The task is to find the biaxial strain in the (0001) plane at which Al2Ga3InN6 (R3) has a mean nearest-neighbour distance of 1.957 Å, give or take 0.003 Å. We use PET-OMAD-S in UPET and try one setting after another. Only -3, -1.5, 0, +1.5 and +3 % are available as settings for the runs, and any answer must be chosen from among them.

The first run is made at 0 % and gives a value of 1.931 Å. With a value that is too low, we can use what physics tells us to pick the next setting. In this case stretching a crystal usually moves its atoms apart, which points toward +3 %, and that setting gives 1.956 Å. That result is close enough to the target, 1.957 Å, and the search ends after two runs.